Matching a desired band gap within a set of crystals that contain oxygen

To find a crystal among 14 crystals that contain oxygen whose band gap is 3.1 eV, within 0.2 eV, we run r2SCAN+rVV10 calculations in the unnamed code for one candidate at a time.

The following table gives the volume per atom of the candidates, as found in earlier calculations.

```
candidate         structure  volume per atom (Å³)
TeO3                   C2/m                 13.52
ZrSn2O4                 I-4                 21.52
SiO2              CdI2 type                  9.35
SnO                litharge                 17.14
MgO               rock salt                  9.23
SnO                  P4/nmm                 17.14
La2O3                 P-3m1                 16.24
EuO               rock salt                 16.51
Ga2GeO4               P-42m                 14.06
HfO2               fluorite                 10.71
BaTiO3     cubic perovskite                 12.64
Ti2O              CdI2 type                 12.02
Mg2ZnO3                Immm                  9.37
Zr3O                 P6_322                 17.81
```

Earlier results help here. Among crystals that contain oxygen, those whose volume per atom is larger mostly have a band gap that is smaller, and this guides the choice.

The first candidate is Ti2O, and its band gap comes out as 0.0 eV. The value lies below the target, so the next candidate should have a smaller volume per atom. We choose MgO (9.23 Å³) and obtain 5.7 eV. From a linear estimate based on the last two candidates, a volume per atom of about 10.50 Å³ should meet the target. The nearest remaining crystal is HfO2, with 10.71 Å³, and its result is 4.3 eV. Here the search comes to an end without success. According to the guiding rule and the values computed so far, the wanted crystal should have a volume per atom from 10.71 Å³ to 12.02 Å³, but no untried candidate lies in that range. The nearest result was that of HfO2, 4.3 eV.